Among 12 crystals that contain barium, we look for one whose maximum zone-centre phonon frequency without LO shift comes to 805.7 cm⁻¹, allowing 30.0 cm⁻¹. The maximum zone-centre phonon frequency without LO shift is obtained with PET-OMat-S in UPET, candidate by candidate.

The table that follows lists the bulk modulus of each candidate, taken from earlier calculations.

| candidate | bulk modulus (GPa) |
|---|---|
| Ba2NbInO6 (P4/mmm) | 129.85 |
| BaGa3Cu (I4mm) | 50.05 |
| Ba2PBr (R-3m) | 24.98 |
| BaAl3Cu (I4mm) | 52.29 |
| BaCuGe3 (I4mm) | 58.40 |
| BaNa2BrN (P4/mmm) | 27.93 |
| BaCaLi2Sb2 (P-3m1) | 32.77 |
| BaPI (Cc) | 25.97 |
| BaTiO3 (cubic perovskite) | 160.02 |
| BaB6 (Pm-3m) | 126.79 |
| KBaTa2O6 (Fm-3m) | 182.56 |
| BaHfSb2 (I4/mmm) | 39.85 |

Within crystals that contain barium, earlier results show the maximum zone-centre phonon frequency without LO shift mostly rising as the bulk modulus does, so that a higher bulk modulus points to a higher maximum zone-centre phonon frequency without LO shift. This guides the selection.

1. Calculated first, BaAl3Cu has a maximum zone-centre phonon frequency without LO shift of 262.1 cm⁻¹.
2. The result lies below the target. The next candidate therefore has a higher bulk modulus, namely BaTiO3 at 160.02 GPa, and gives 452.5 cm⁻¹.
3. With the last value too low, KBaTa2O6 is taken next, as its bulk modulus (182.56 GPa) is higher. The calculation yields 793.5 cm⁻¹.

That matches the target of 805.7 cm⁻¹ within the tolerance, so this is the crystal that was looked for.